**On the choice of share of Mg replaced by Zn for a given band gap of MgO (rock salt)**

Calculations with PBEsol, performed in FLEUR, are used to determine the share of Mg replaced by Zn at which the band gap of MgO (rock salt) equals 0.935 eV to within 0.100 eV. Prior to these calculations, all structures were relaxed with PBE. Calculations are available only at the following settings: 0, 25, 50, 75 and 100 %.

The first run, at 50 %, gives 1.389 eV. As the result exceeds the target and its dependence on the setting is not yet known, a second point is taken at 0 %, which gives 4.400 eV. The last step moved away from the target. The next run is therefore made on the other side, at 75 %, and gives 0.953 eV. This agrees with the target of 0.935 eV within the tolerance, and the search ends after three runs.